The aim here is to find the thickness of a film with (100) faces at which RhO2 (rutile) attains a density of states near the Fermi level of 0.846 states/eV per atom, to within 0.010 states/eV per atom. The answer comes from calculations with PBEsol, run in Quantum ESPRESSO. Within this study, a crystal can be computed at 4.5, 6.7, 8.9 and 11.2 Å only.

At 8.9 Å, the starting point, the calculation returns 0.865 states/eV per atom. The value exceeds the target. Since one point alone gives no direction, a further run follows at 4.5 Å, yielding 1.053 states/eV per atom.

The last step went the wrong way, so the next run is at 11.2 Å, on the other side. It gives 0.839 states/eV per atom. This satisfies the requirement. The setting 11.2 Å gives 0.839 states/eV per atom, close enough to 0.846 states/eV per atom, after three runs.